## Finding the biaxial strain in the (001) plane at which La2MgO4 (I4/mmm) reaches a target minimum direct gap

We sought the biaxial strain in the (001) plane at which the minimum direct gap of La2MgO4 (I4/mmm) reaches 2.522 eV, within 0.009 eV, using PBEsol calculations in Quantum ESPRESSO 7.5. Only the settings -0.8, 0, +0.8 and +1.6 % are accessible in the present set of runs.

A first calculation at +1.6 % results in 2.641 eV. 0 % was tried next, because the first run, made at the end of the range of settings, gave a value that was too high and left candidates on one side only. It gave 2.520 eV. Since this result is within the tolerance, no further runs were needed. In total, the search took two runs.